Determination of the biaxial strain in the (10-10) plane required for a target strain normal to the plane in Si (P6_3/mmc)

The aim was to identify the biaxial strain in the (10-10) plane at which Si (P6_3/mmc) has a strain normal to the plane of 1.65 %, within 0.20 %. To this end, PBEsol calculations were carried out with Quantum ESPRESSO 7.5. The available settings are restricted to -3, -1.5, +1.5 and +3 %.

A first run at +1.5 % gave -0.70 %. The value obtained so far was too low. Since a crystal that is stretched in a plane usually gets thinner across it, the search moved to -3 %, which gave 1.76 %. The target of 1.65 % is thus met within the tolerance, and the search was concluded after two runs. Interpolation between the runs places a value of exactly 1.65 % at about -2.80 %.